This search runs through 13 crystals of four elements, one optB88-vdW calculation in SIESTA at a time, until a minimum direct gap of 1.733 eV, within 0.100 eV, turns up. The table below shows the mean nearest-neighbour distance of every candidate, taken from earlier calculations.

```
candidate     structure  mean nearest-neighbour distance (Å)
Zn6Te2Se3S         P3m1                                 2.47
Ca3Ti2SnO9       P4/mmm                                 2.11
La2MgP2Te         P-6m2                                 2.73
LiLu4GaS8         F-43m                                 2.48
Ba2SiGeN4           I-4                                 2.06
Sn2Pb4Sb2O13       Imm2                                 2.13
Sr2SiGeN4           I-4                                 2.01
La2BeP2Te         P-6m2                                 2.52
NaLiCrO4           Cmcm                                 1.81
KLaZr2O6         P4/mmm                                 2.23
GaCdS2Cl           P2/m                                 2.52
Pb4TeSeS2          P2/m                                 3.06
BaCdFeH6          F-43m                                 1.83
```

In earlier results for crystals of four elements, candidates whose mean nearest-neighbour distance is larger mostly have a minimum direct gap that is smaller. This guides which one the search tries.

We begin with NaLiCrO4, which gives 2.629 eV.

That is too high, so we pick a crystal with a larger mean nearest-neighbour distance: Ca3Ti2SnO9, with 2.11 Å. It gives 2.400 eV.

A linear estimate places the target at a mean nearest-neighbour distance of about 2.98 Å. The candidate nearest to that is Pb4TeSeS2, at 3.06 Å, and it gives 0.454 eV.

Drawing a straight line through the latest two points, we expect the target at a mean nearest-neighbour distance of about 2.44 Å. Zn6Te2Se3S, with 2.47 Å, is the nearest choice and returns 0.376 eV.

Against expectation, Zn6Te2Se3S takes the result further from the target. The mean nearest-neighbour distance clearly does not settle everything, and the search goes on. To raise the value, we try Sn2Pb4Sb2O13, with a mean nearest-neighbour distance of 2.13 Å, which is smaller. It returns 1.648 eV.

Sn2Pb4Sb2O13 gives 1.648 eV, close enough to 1.733 eV, so we stop here.